Which of 12 crystals of three elements has a minimum direct gap of 2.8 eV, within 0.1 eV? We calculate the minimum direct gap one candidate at a time with HSE06@PBE in GPAW. The crystal structures used here are relaxed beforehand with PBEsol.

For each candidate we already know the mean atomic mass, as listed below.

| candidate | mean atomic mass (u) |
|---|---|
| PbGeO3 (C2/m) | 65.57 |
| Si3N2O3 (Cmc2_1) | 20.03 |
| AlIn3N4 (P3m1) | 53.43 |
| ZnBeTe2 (P3m1) | 82.40 |
| HgPb5S6 (P-6m2) | 119.08 |
| MgZnO2 (R3m) | 30.42 |
| Lu3AlO6 (Pm) | 64.79 |
| Ba3B2As4 (P2_12_12_1) | 81.48 |
| Li3PS4 (I-42m) | 22.50 |
| MgHfO3 (cubic perovskite) | 50.16 |
| LaNbO4 (I4_1/a) | 49.30 |
| Sn2SeS3 (Imm2) | 68.76 |

For crystals of three elements, earlier results link a higher mean atomic mass to a smaller minimum direct gap in most cases, and we pick candidates accordingly.

1. We start with Lu3AlO6, which gives 3.8 eV.
2. The result is too high. Next comes ZnBeTe2, whose mean atomic mass is higher at 82.40 u, and it yields 2.7 eV.

That hits the target: ZnBeTe2 gives 2.7 eV, and the search ends after two runs.